Calculations with MACE-MPA-0 in MACE were used to find at which biaxial strain in the (001) plane the volume per atom of CsPbF3 (cubic perovskite) came to 24.417 Å³, within 0.070 Å³. No runs were possible at settings other than -2, -1, 0, +1 and +2 %.

The first calculation was done at 0 % and gave 23.656 Å³. The value so far was too low. Since stretching a crystal usually gives it more volume, the next run used +1 %, which gave 24.027 Å³. A linear estimate from the last two runs put the target at about +2.1 %, so the next run was at +2 %, the closest setting available. It gave 24.404 Å³. That value was close enough to 24.417 Å³, and the search stopped there, having taken three runs.